**Finding the pressure at which GaN (wurtzite) reaches a target volume per atom**

Target: a volume per atom of 10.94 Å³ ± 0.02 Å³ for GaN (wurtzite). Runs with PBEsol in VASP 6.6.1 vary the pressure until the target is met. Runs are possible only at 0, 2.5, 5 and 7.5 GPa.

At 5 GPa, the first result is 11.08 Å³.

Because pressure lowers the volume per atom, a value that is too high calls for a step toward 7.5 GPa. That run yields 10.95 Å³. This lies within the tolerance, so the search ends after two runs.